We want to find the biaxial strain in the (001) plane at which LaYSc2O6 (Cm) has a minimum direct gap of 3.55 eV, give or take 0.01 eV. To do so, we run calculations with LDA in VASP. Only the following settings can be computed: -1, 0, +1 and +2 %.

Starting at 0 %, the calculation returns 3.37 eV.

That is too low, and a single run does not show which way to move, so a second run is made at +2 %. It gives 3.54 eV. That result lies within the tolerance, and the search ends here, after two runs.